Goal: find among 17 crystals that contain gallium a crystal whose minimum optical phonon frequency is 65 cm⁻¹, within 6 cm⁻¹. Each candidate was calculated separately with PBEsol in VASP.

Each candidate's bulk modulus had been calculated earlier. These values are given below.

| candidate | structure | bulk modulus (GPa) |
|---|---|---|
| AlGa2N3 | I-4m2 | 193 |
| GaInBP3 | Imm2 | 95 |
| GaIn2AsP2 | Imm2 | 68 |
| AlGa3PN3 | P3m1 | 146 |
| AlGa2InBi2As2 | Pm | 50 |
| Al2Ga2GeO8 | C2/m | 169 |
| Ga2Cd3O6 | R3m | 134 |
| Al2GaN3 | P3m1 | 198 |
| NbGaN2 | P3m1 | 191 |
| Al4Ga2As5P | P3m1 | 74 |
| GaBO3 | R-3c | 202 |
| AlGaO3 | R-3 | 230 |
| Cs2LiGaCl6 | Fm-3m | 25 |
| Al3Ga2Sb4As | R3m | 56 |
| LiGa3 | Cu3Au type | 55 |
| Al2GaAs2N | I-4m2 | 94 |
| Ga4Sb3As | P-43m | 55 |

For crystals that contain gallium, earlier results indicated that the minimum optical phonon frequency is mostly higher where the bulk modulus is higher. The choice was guided by this.

We started with NbGaN2, which gave 101 cm⁻¹.

Since the result was too high, we chose AlGa3PN3, with a lower bulk modulus (146 GPa). Its result was 68 cm⁻¹.

It was within the tolerance, so this crystal was the one sought and the search stopped.